## Screening crystals of two elements for one particular phonon-limited resistivity at 300 K

Here are 12 crystals of two elements. We want one whose phonon-limited resistivity at 300 K comes to 11.41 μΩ cm, within 0.70 μΩ cm. Candidates are calculated one after another with PBEsol in the unnamed plane-wave code.

For each candidate, the Fermi velocity comes from earlier calculations. They are listed below.

| candidate | structure | mean Fermi velocity (×10⁵ m/s) |
|---|---|---|
| CuPt3 | I4/mmm | 2.613 |
| AuPd3 | I4/mmm | 2.475 |
| InAg3 | P-3m1 | 10.698 |
| HfIr3 | Cu3Au type | 5.067 |
| NbH2 | fluorite | 5.572 |
| Ga2Au | antifluorite | 11.171 |
| Ag3Pd | Cu3Au type | 8.874 |
| Sc2C | R-3m | 1.885 |
| PtRh2 | Immm | 4.077 |
| Au3Pt | I4/mmm | 8.746 |
| MgPd3 | Cu3Au type | 3.287 |
| AuPt2 | I4/mmm | 3.627 |

The choice of candidates draws on a trend seen in crystals of two elements. There, a higher Fermi velocity mostly goes with a lower phonon-limited resistivity at 300 K.

The first candidate is Ag3Pd. Its phonon-limited resistivity at 300 K comes out at 2.01 μΩ cm. The result falls short. We turn to a crystal with a lower Fermi velocity: NbH2, at 5.572 ×10⁵ m/s. Its result is 11.31 μΩ cm. It lies within the tolerance, so this is the crystal that was sought. The search took two runs.